### Finding the strain along [010] under uniaxial stress that gives Al2O3 (C2/m) a target minimum direct gap

For Al2O3 (C2/m) we ask which strain along [010] under uniaxial stress gives a minimum direct gap of 7.016 eV within 0.010 eV. The answer comes from a series of HSE06@PBE calculations carried out in GPAW. Before these calculations, the structures had been relaxed with LDA, which is not the method used for the values here. Our choice is restricted to -1.6, -0.8, 0, +0.8 and +1.6 %, because these are the only settings at which a run can be done.

Our first calculation is at +0.8 %. It gives 6.958 eV. The value is below the target, but one run does not show the direction. So we try -0.8 %, which gives 7.080 eV.

From the last two runs, a straight line suggests +0.04 %. We take the nearest available setting, 0 %, and obtain 7.021 eV. With this, we are within the tolerance of the target, and no further runs are needed.